At which biaxial strain in the (001) plane does the density of Ru2Bi2O7 (Fd-3m) reach 8.799 g/cm³, within 0.010 g/cm³? Calculations with PET-OMat-S+D3(BJ) in UPET answer this. Calculations are available only at -1, -0.5, 0, +0.5 and +1 %.

At 0 %, the first result is 8.844 g/cm³.

The result so far was too high. Since stretching a crystal usually lowers its density, the next run used +0.5 %. It gave 8.794 g/cm³.

With 8.794 g/cm³ at +0.5 %, the target is met. The search used two runs.

Exactly 8.799 g/cm³ would lie at about +0.450 %, interpolated between the runs.